Which of these 15 films with (010) faces that contain selenium reaches an ionisation energy of 5.77 eV, to within 0.06 eV? Candidates were calculated one by one, HSE06@PBE in GPAW. The input structures are PBE-relaxed. Known band gaps from earlier calculations, per candidate:

```
candidate             crystal structure                     film  band gap (eV)
ZnCd2SeS2(010)                     Imm2                    4.1 Å            2.7
K2Au2GeSe4(010)                    Fddd                   14.0 Å            2.2
ZnCd3Te2Se2(010)                     Cm                    6.6 Å            2.2
Zn4Te2SeS(010)                       Cm                   10.4 Å            2.6
AlAgTeSe(010)                        Cc                   13.2 Å            2.3
Pb6Se5S(010)                       C2/m                   19.7 Å            0.7
Zn2SeS(010)                      Pmc2_1                   20.5 Å            2.6
Cs3RbNa2Au6Se6(010)                   –  11 Å, Na at the surface            2.3
Cs3RbAg2Au6Se6(010)                   –  11 Å, Ag at the surface            1.9
Ge2Sn2Te3Se(010)                     Cm                    8.6 Å            1.0
Ge2SnTe2Se(010)                      Cm                    4.2 Å            1.2
LaSeBr(010)                        Pnma                    9.0 Å            3.4
Bi2Sb2Te3Se3(010)                    Cm                    4.2 Å            2.4
ZnBe3TeSe2S(010)                     Cm                   11.4 Å            2.5
Zn2Cd2Hg2Te3Se3(010)                  –   9 Å, Se at the surface            1.4
```

Among films with (010) faces that contain selenium, a larger band gap has mostly gone with a higher ionisation energy in earlier results, so the search uses that.

Pb6Se5S(010) first: 4.84 eV.

Below target, so the next candidate has a larger band gap: Cs3RbAg2Au6Se6(010) at 1.9 eV. It gives 5.18 eV.

Too low, so next a crystal with a larger band gap: Zn2SeS(010) (2.6 eV), which gives 6.42 eV.

Too high. Moving to a smaller band gap, I ran K2Au2GeSe4(010) (band gap 2.2 eV) and got 5.78 eV.

This crystal meets the target within the tolerance. Total: four runs.